The task is to find one of 12 crystals of space group R3m that contain sulfur whose maximum zone-centre phonon frequency without LO shift is 263.2 cm⁻¹, within 8.0 cm⁻¹. The maximum zone-centre phonon frequency without LO shift is obtained from calculations with PBEsol in VASP, made for a single candidate at a time. For each of the candidates, the bulk modulus has been determined in previous calculations. The values are as follows.

| candidate | bulk modulus (GPa) |
|---|---|
| Zn2HgS3 | 69.9 |
| Be3CdSeS3 | 78.1 |
| Cd5TeSeS3 | 54.0 |
| ZnAlPS | 81.3 |
| Zn5SeS4 | 75.5 |
| BaTiS3 | 70.9 |
| ZnAlAsS | 72.3 |
| Hg5TeSeS3 | 52.7 |
| Cd2TeS | 48.7 |
| ZnS | 78.7 |
| Zn5TeSeS3 | 68.4 |
| TlCdSbS | 43.8 |

For crystals of space group R3m that contain sulfur, earlier results suggest a simple guide: a higher bulk modulus usually comes with a higher maximum zone-centre phonon frequency without LO shift. The choice of candidates follows this rule.

The search starts with BaTiS3, and the result is 345.9 cm⁻¹. The value is above the target, and the next candidate is therefore Cd5TeSeS3, whose bulk modulus of 54.0 GPa is lower. Its result is 286.7 cm⁻¹. A linear estimate through the last two points gives a bulk modulus of about 47.3 GPa for the target. The remaining candidate closest to this is Cd2TeS, with 48.7 GPa, and the calculation gives 258.4 cm⁻¹. That agrees with 263.2 cm⁻¹ within the tolerance, so this crystal is the one we were looking for.